For Cd2SeS (P3m1), we look for the pressure that gives a volume per atom of 26.16 Å³ (within 0.04 Å³). Calculations with PBEsol in VASP will tell us. Our choice is limited to 0, 0.5, 1, 1.5 and 2 GPa. Any other setting is outside what we can compute.

First try: 0 GPa. This gives 26.48 Å³. We are too high at the moment. Recall that pressure lowers the volume per atom. This points us to 0.5 GPa, which gives 26.26 Å³. Right direction, too small a step. We continue to 1 GPa. There the value is 26.04 Å³. The search ends without a match. Settings 0.5 GPa and 1 GPa are neighbours, and the target of 26.16 Å³ falls between their results. Neither result is close enough. The nearer one is 0.5 GPa, at 26.26 Å³. Drawing a straight line between them, we would expect the target at about 0.73 GPa.